To identify which of 13 crystals that contain manganese reaches a maximum atomic spin moment of 3.80 μB within 0.07 μB, the maximum atomic spin moment is calculated candidate by candidate with PBE as implemented in GPAW. The following table lists the candidates together with their density of states near the Fermi level, taken from earlier calculations.

\begin{tabular}{lrr}
\hline
candidate & structure & DOS within 0.2 eV of the Fermi level (states/eV per atom) \\
\hline
Mn3Zn2Cr3C2 & P4mm & 0.98 \\
MnNiPI & P3m1 & 0.51 \\
Mn6FeIrN2 & Fm-3m & 1.24 \\
Mn6GeSn & P4/mmm & 1.08 \\
MnAl & P4/mmm & 0.54 \\
VMnAs2 & P-3m1 & 0.74 \\
Mn2NiAuAs2 & R3m & 0.25 \\
MnNiRhSn & F-43m & 0.76 \\
MnFe5 & P-3m1 & 1.45 \\
NbMn2AlS6 & R3 & 0.32 \\
MnFeAs2O6 & Cm & 0.31 \\
Mn3CrGe4 & R3 & 0.74 \\
MnAl2W & P4/mmm & 0.63 \\
\hline
\end{tabular}

In earlier results for crystals that contain manganese, crystals with a higher density of states near the Fermi level were mostly found to have a smaller maximum atomic spin moment, and this was taken into account in choosing the next candidate.

A value of 2.77 μB is found for the first candidate, VMnAs2.

This result is too low, so a crystal with a lower density of states near the Fermi level is taken next: MnFeAs2O6, with a density of states near the Fermi level of 0.31 states/eV per atom. It gives 3.79 μB.

The target of 3.80 μB is reached by MnFeAs2O6, which gives 3.79 μB.